Young's modulus across crystals of space group Pm-3m and the search for a target value

Among 11 crystals of space group Pm-3m, I looked for one with a Young's modulus of 126.59 GPa to within 10.00 GPa. The calculations were done with PBEsol in VASP, one candidate at a time.

From earlier calculations, the volume per atom of each candidate is already known. Here they are:

| candidate | volume per atom (Å³) |
|---|---|
| K4BrF3 | 24.50 |
| Zr3InN4 | 12.15 |
| BaB6 | 10.99 |
| Sn3PbTe4 | 31.61 |
| Sc3TiN4 | 10.63 |
| CaSn3S4 | 23.45 |
| Ca3MgO4 | 12.74 |
| Sc3HfN4 | 11.15 |
| Cd4Te3Se | 25.99 |
| Sr4Te3S | 34.03 |
| Sc3ZrN4 | 11.31 |

For crystals of space group Pm-3m, earlier results suggest that the volume per atom and the Young's modulus mostly move in opposite directions: a larger volume per atom tends to mean a lower Young's modulus. I chose the candidates with this in mind. Starting with BaB6, the result was 310.28 GPa. That is too high, so the next candidate has a larger volume per atom: CaSn3S4, with 23.45 Å³. It gave 82.09 GPa. Since the result is below the target, I moved to a smaller volume per atom and took Ca3MgO4 (12.74 Å³), which gave 208.50 GPa. The short version is that the search found nothing. Its guiding rule and the values we have so far point to a volume per atom between 12.74 Å³ and 23.45 Å³ for the crystal we are after. Among the candidates still untried, none has a value in that interval. Of everything we computed, CaSn3S4 was nearest, at 82.09 GPa.